Finding the right pressure for a target band gap in BeSO4 (I-4)

Using PBEsol in VASP, I looked for the pressure at which the band gap of BeSO4 (I-4) equals 7.23 eV to within 0.01 eV. Only the following settings could be computed: 0, 1.5, 3 and 4.5 GPa.

The first calculation, at 1.5 GPa, comes out at 7.08 eV.

That is too low, and one run does not tell me which way to go, so I tried 0 GPa next. It gives 7.00 eV.

A straight line through the last two runs reaches the target at about 4.3 GPa. The nearest setting available is 4.5 GPa, and it gives 7.23 eV.

That meets the target: at 4.5 GPa, the value is 7.23 eV, after three runs in total.